A crystal with an electron affinity of 2.88 eV, within 0.06 eV, was searched for among 10 films that contain sulfur. To this end, the electron affinity was computed with PySCF, using LDA, for one candidate at a time. The crystal structures had been relaxed beforehand with r2SCAN.

The band gap of each candidate, as known from earlier calculations, is listed in the following table.

| candidate | crystal structure | film | band gap (eV) |
|---|---|---|---|
| Pb5SeS4(100) | C2/m | 18.5 Å | 0.5 |
| Pb2SeS(100) | P4/nmm | 4.2 Å | 1.5 |
| Pb7SeS6(110) | C2/m | 8.3 Å | 1.1 |
| Ag2S(100) | P4_32_12 | 8.9 Å | 0.8 |
| K4HfCS6(010) | Imm2 | 17.0 Å | 1.7 |
| Pb3Se2S(001) | Immm | 12.8 Å | 0.8 |
| KBiS2(11-20) | R-3m | 10.2 Å | 1.0 |
| Cd2SeS(100) | P4/nmm | 8.0 Å | 0.6 |
| HfSnS4(110) | Imma | 10.3 Å | 1.0 |
| In4CdSb4S(11-20) | R3m | 9.1 Å | 0.9 |

The choice of the next candidate was based on earlier results for films that contain sulfur, according to which a larger band gap is mostly accompanied by a smaller electron affinity.

The search was started with HfSnS4(110), giving 5.45 eV.

As the value was too high, K4HfCS6(010) was taken next because of its larger band gap of 1.7 eV. A value of 2.90 eV was obtained.

With this value, the crystal sought was found, and no further candidates were examined.